I want the biaxial strain in the (010) plane at which VSiGe (F222) has a volume per atom of 14.11 Å³, to within 0.02 Å³. The runs are PBE calculations in the unnamed plane-wave code. I can only run the calculations at 0, +0.8, +1.6 and +2.4 %.

At 0 % the first run gives 13.81 Å³.

Stretching a crystal usually gives it more volume. With the current value too low, that points me to +0.8 %, and the run there gives 13.96 Å³.

Taking the last two points as a straight line puts the target at roughly +1.60 %, so I go to +1.6 %, the nearest setting. It gives 14.12 Å³.

Close enough to 14.11 Å³. I stop the search after three runs.

All runs described above are listed below in the order I made them.

| strain (%) | volume per atom (Å³) |
|---|---|
| 0 | 13.81 |
| 0.8 | 13.96 |
| 1.6 | 14.12 |